The density of states near the Fermi level of 8 crystals of two elements is computed candidate by candidate at the PW91 level in PySCF 2.15.1 until a value of 0.295 states/eV per atom within 0.050 states/eV per atom is obtained. Structural relaxation was performed separately, using r2SCAN, before the properties were computed.

The candidates are listed below together with their known mean atomic masses.

```json
[
  {"candidate": "LiAg (CsCl type)", "mean atomic mass (u)": 57.4},
  {"candidate": "NbAu (P4/nmm)", "mean atomic mass (u)": 144.9},
  {"candidate": "VB2 (P6/mmm)", "mean atomic mass (u)": 24.2},
  {"candidate": "ZrB2 (P6/mmm)", "mean atomic mass (u)": 37.6},
  {"candidate": "TaNb (P4/nmm)", "mean atomic mass (u)": 136.9},
  {"candidate": "TiH2 (rutile)", "mean atomic mass (u)": 16.6},
  {"candidate": "NbW (P4/nmm)", "mean atomic mass (u)": 138.4},
  {"candidate": "TaRu (CsCl type)", "mean atomic mass (u)": 141.0}
]
```

Earlier results for crystals of two elements show that a higher mean atomic mass mostly goes with a higher density of states near the Fermi level, and this trend is used to guide the choice of candidates.

A value of 1.440 states/eV per atom is obtained for TaRu, the first candidate.

As the result is too high, TiH2 is calculated next, its mean atomic mass of 16.6 u being lower. It yields 0.338 states/eV per atom.

The target of 0.295 states/eV per atom is thus met by this crystal, and no further candidates were examined.